This example searches among 12 films with (110) faces. The goal is a density of states near the Fermi level of 0.329 states/eV per atom, within 0.030 states/eV per atom. Each run calculates one candidate with r2SCAN in the unnamed plane-wave code.

Each candidate's mean nearest-neighbour distance is known from earlier calculations and is shown in the table.

```
candidate,crystal structure,film,mean nearest-neighbour distance (Å)
Ti10Ta5Bi3P2(110),–,"12 Å, P at the surface",2.7689
TaVC2(110),P4/mmm,10.9 Å,2.0943
Ti2ZnSn(110),Pmmm,11.8 Å,2.7993
FeCo(110),CsCl type,8.0 Å,2.4145
CrAl(110),P4/nmm,12.6 Å,2.4335
NbSbO2(110),–,"8 Å, Sb at the surface",2.0571
ZrN(110),rock salt,19.3 Å,2.2440
InSn(110),P4/mmm,4.7 Å,3.2630
Li(110),bcc,7.3 Å,2.9347
AuPd(110),P4/mmm,6.0 Å,2.8216
ZrHfC2(110),P4/mmm,9.4 Å,2.2809
ScAl2GaP4(110),P4/mmm,5.2 Å,2.4498
```

To choose, we look at earlier results for films with (110) faces. There, a higher density of states near the Fermi level mostly goes with a larger mean nearest-neighbour distance.

First we calculate InSn(110). This gives 0.646 states/eV per atom.

Too high. We move to a smaller mean nearest-neighbour distance and choose AuPd(110) (2.8216 Å). This gives 0.998 states/eV per atom.

The value for AuPd(110) went away from the target. The mean nearest-neighbour distance is clearly not the only factor. The search continues. We are too high. A crystal with a smaller mean nearest-neighbour distance should help. NbSbO2(110) has 2.0571 Å and gives 0.310 states/eV per atom.

This crystal meets the target of 0.329 states/eV per atom. We stop after three runs.